### The biaxial strain in the (0001) plane at which AlN (wurtzite) reaches a target elastic constant C44

This section searches for the biaxial strain in the (0001) plane that brings the elastic constant C44 of AlN (wurtzite) to 107 GPa, within 1 GPa. All runs use PBEsol in Quantum ESPRESSO. For this question, the available settings are -2, -1, 0, +1 and +2 %, and we cannot compute any values in between.

The search starts at 0 %, where the result is 112 GPa. The value lies above the target. Since a single run does not tell us the direction, we try +2 % next and obtain 119 GPa. We fit a straight line to the last two runs and find the target at roughly -1.4 %. Running at -1 %, the nearest available setting, gives 108 GPa. This meets the target of 107 GPa within the tolerance, and the search finishes after three runs.